Target effective electron mass across crystals that contain calcium

Among 12 crystals that contain calcium, one with an effective electron mass of 0.477 mₑ, within 0.020 mₑ, is sought. Each candidate gets a separate r2SCAN calculation in the unnamed code.

From earlier calculations, the candidates have the following minimum direct gaps:

```
candidate,minimum direct gap (eV)
SrCaO2 (R-3m),4.124
CaMgC4 (Cmmm),2.979
CaCdSn2P4 (I-4),1.124
CaGaAsO (P6_3mc),2.203
SrCaHf2O6 (Pmm2),4.615
CaCu2SiSeS3 (Cm),2.092
CaMg2ZnCd2S6 (Cm),2.643
Ca2H3NO6 (P-62m),3.917
SrCaTiPbO6 (I-4),2.305
Ca2NbBiO6 (Amm2),3.614
Ca2MgTeO6 (Fm-3m),3.824
Sr3CaO4 (Pm-3m),3.823
```

The choice draws on earlier results for crystals that contain calcium: there, a larger minimum direct gap usually comes with a larger effective electron mass. The first candidate is CaGaAsO, with an effective electron mass of 0.290 mₑ. Too low, so the search moves to a larger minimum direct gap and takes CaMg2ZnCd2S6 (2.643 eV), which yields 0.244 mₑ. The value of CaMg2ZnCd2S6 went the wrong way, so the minimum direct gap does not settle the result on its own. The search continues. A larger minimum direct gap should raise the result, so CaMgC4 (2.979 eV) follows and gives 0.475 mₑ. With this result, the crystal sought is found after three runs.